Which of 10 crystals that contain vanadium had a minimum direct gap of 0.9 eV, to within 0.1 eV, was determined by calculating one candidate at a time with PBE in VASP 6.6.1.

Earlier calculations had already given the mean nearest-neighbour distance of every candidate. These values were as follows.

\begin{tabular}{lrr}
\hline
candidate & structure & mean nearest-neighbour distance (Å) \\
\hline
V2O5 & C2/c & 1.707 \\
Ca3VN3 & Cmcm & 2.089 \\
Li3VO4 & Pmn2\_1 & 1.821 \\
NbVS5 & Pmn2\_1 & 2.194 \\
V2Zn2O7 & C2/m & 1.770 \\
Li2VSbO6 & P4/m & 1.982 \\
YMg2VO6 & Cc & 1.913 \\
Li2V4O11 & C2/m & 1.738 \\
Na3VH6O7 & R3 & 1.449 \\
V2S5 & Pmmn & 2.141 \\
\hline
\end{tabular}

Since earlier results for crystals that contain vanadium had mostly paired a larger mean nearest-neighbour distance with a smaller minimum direct gap, this relation was used to pick the next candidate.

First, Li2VSbO6 was calculated, giving 1.3 eV. This was too high, so a crystal with a larger mean nearest-neighbour distance came next: Ca3VN3, with 2.089 Å. It gave 1.0 eV. This crystal was the one sought, and no further candidates were examined.